On the biaxial strain in the (100) plane required for a given volume per atom of GaPb2SbO6 (P4/mmm)

The question is at which biaxial strain in the (100) plane the volume per atom of GaPb2SbO6 (P4/mmm) reaches 12.23 Å³, within 0.03 Å³. I approached it with PET-OMAD-S calculations in UPET 0.3.1. Please keep in mind that only -2, -1, 0, +1 and +2 % can be computed. Intermediate settings are not accessible.

At 0 %, the calculation gives 12.55 Å³.

At this point the result is too high. It is known that stretching a crystal usually gives it more volume, so the search moves to -1 %. This gives 12.38 Å³.

A straight line through the last two runs reaches the target at about -1.9 %. The nearest available setting is -2 %, which gave 12.22 Å³.

The result is within the tolerance, which ends the search after three runs.

Below is a summary of every run mentioned above, listed in the order in which it was made.

| strain (%) | volume per atom (Å³) |
|---|---|
| 0 | 12.55 |
| -1 | 12.38 |
| -2 | 12.22 |